The aim is to find, among 11 sheets that contain tungsten, one with an energy above the bulk of 0.465 J/m² within 0.006 J/m². Candidates are calculated one after the other with optB88-vdW in CP2K. For each candidate, the layer spacing from earlier calculations is given in the table.

| candidate | form | layer spacing (Å) |
|---|---|---|
| HfWSe4 | 2 layers | 6.5645 |
| W2Se3S | 2 layers | 6.5593 |
| WTe2 | 3 layers | 7.2150 |
| WSe2 | 3 layers | 6.6757 |
| W2SeS3 | 2 layers | 6.3545 |
| WS2 | 2 layers | 6.2786 |
| TaWS4 | 2 layers | 6.1172 |
| WTeS | 2 layers | 6.7752 |
| WMoSe4 | 2 layers | 6.6676 |
| VWS4 | 2 layers | 6.0875 |
| WMoBr4O4 | 2 layers | 8.5238 |

Earlier results for sheets that contain tungsten show that those with a larger layer spacing mostly have a lower energy above the bulk. This trend guides the choice of candidates.

The search begins with WMoSe4. Its energy above the bulk is 0.416 J/m². This lies below the target. With its smaller layer spacing of 6.2786 Å, WS2 is calculated next and gives 0.462 J/m². The crystal matches the target value 0.465 J/m² within the tolerance, which ends the search.